Which thickness of a film with (10-10) faces brings the minimum direct gap of InAs (wurtzite) to 0.417 eV, within 0.030 eV, can be answered with PBEsol calculations in GPAW, and that is what was done here. The calculations can only be done at 7.5, 11.2, 14.9 and 18.7 Å, not at values in between.

The first run, at 7.5 Å, gives 0.810 eV. The first run used the setting at the very end of the range, and its result was too high, so the search continued with the settings on the only side left, beginning with 11.2 Å. It gave 0.582 eV. The last step went the right way but not far enough, so the next run is further on at 14.9 Å, giving 0.409 eV. The result is within the tolerance, which ends the search after three runs.

For reference, here are all the runs described above, in the order I made them:

| thickness (Å) | minimum direct gap (eV) |
|---|---|
| 7.5 | 0.810 |
| 11.2 | 0.582 |
| 14.9 | 0.409 |